For Sr2ZrTiO6 (P4/mmm), what pressure gives a volume per atom of 13.14 Å³ within 0.02 Å³? Calculations with r2SCAN, done in the unnamed code, will tell us. Only a fixed set of settings is available for the runs, namely 0, 2, 4 and 6 GPa.

At 2 GPa, the starting point, the calculation yields 13.00 Å³. The result so far is too low. Since pressure lowers the volume per atom, the next setting should lie on the side that corrects this, so we ran 0 GPa, which gave 13.15 Å³. This meets the target within the tolerance, and the search stops here. All together, two runs were made.